### Which of the single layers has the wanted ionisation energy

Which of 11 single layers has an ionisation energy of 6.5 eV, within 0.1 eV? The ionisation energy is calculated for one candidate at a time with HSE06@PBE in GPAW 26.7.0. The geometries used here come from an earlier relaxation with PBE. Earlier calculations provide these values of the band gap:

```
candidate	band gap (eV)
Bi5SbTe9	1.30
CdSn2PbCl8	3.64
Zr2SnS6	1.63
Be2SnSe6O	2.28
GeAsSe	2.55
Bi5SbSe9	1.26
Bi2S2O	1.30
Ca2ZnCl6	5.71
AlInCdTe4	0.85
Bi5SbS9	1.47
BrO3	2.58
```

Earlier results for single layers show that a larger band gap mostly goes with a higher ionisation energy. This guides the choice of candidates.

The search starts with Zr2SnS6. The result is 7.2 eV.

Above the target. The search turns to Bi5SbSe9, whose band gap is 1.26 eV, a smaller value. Its result is 6.2 eV.

Below the target. The search turns to Bi5SbS9, whose band gap is 1.47 eV, a larger value. Its result is 6.6 eV.

This crystal is the one sought. The search ends.